At which biaxial strain in the (0001) plane does the density of BaO (NiAs type) come to 5.901 g/cm³, within a tolerance of 0.009 g/cm³? To answer this, a series of MACE-MPA-0 calculations was run in MACE 0.3.16. Calculations are available only at -1, -0.5, 0, +0.5 and +1 %, so the answer can be given only in terms of these settings.

The first run, at 0 %, gives 5.885 g/cm³.

The value obtained so far is too low, and since stretching a crystal usually lowers its density, the next run was placed at -0.5 %, which gave 5.931 g/cm³. Since the target of 5.901 g/cm³ falls between the results at -0.5 % and 0 %, two adjacent settings, and neither is within the tolerance, the search concludes without a match. The nearer of the two is 0 %, which gave 5.885 g/cm³, and a linear interpolation suggests that the target would be reached near -0.17 %.